Which of 15 crystals of space group P2/m that contain nickel has a minimum optical phonon frequency of 86.51 cm⁻¹, within 2.00 cm⁻¹? We calculate the minimum optical phonon frequency with EAM in LAMMPS 22 Jul 2025, one candidate after another. Each candidate comes with a known mean atomic mass, collected in the table below.

\begin{tabular}{lr}
\hline
candidate & mean atomic mass (u) \\
\hline
Ni2PdPt & 104.72 \\
Ni2AgAu & 105.56 \\
Ni3CuPt2 & 104.96 \\
CoNiPt & 104.24 \\
Fe7Co5Ni2 & 57.35 \\
FeCoNiPt & 92.14 \\
FeCoNi & 57.82 \\
Al5Ni & 32.27 \\
Fe2Ni8PdPt & 73.56 \\
FeCo2Ni & 58.10 \\
FeNiPd2 & 81.84 \\
FeCoNiPd & 69.97 \\
CoNi2Pt & 92.85 \\
Fe3CoNi8 & 58.00 \\
FeNiPt2 & 126.17 \\
\hline
\end{tabular}

The choice follows a trend from earlier results for crystals of space group P2/m that contain nickel: where the mean atomic mass is higher, the minimum optical phonon frequency is mostly lower. We begin with Fe2Ni8PdPt, which gives 61.86 cm⁻¹. To bring the result up, we take a crystal with a lower mean atomic mass, namely Fe7Co5Ni2 at 57.35 u. Its result is 80.66 cm⁻¹. The value falls short of the target, so we move to Al5Ni, whose mean atomic mass of 32.27 u is lower. It gives 86.77 cm⁻¹. With this value within the tolerance, the search has found its crystal after three runs.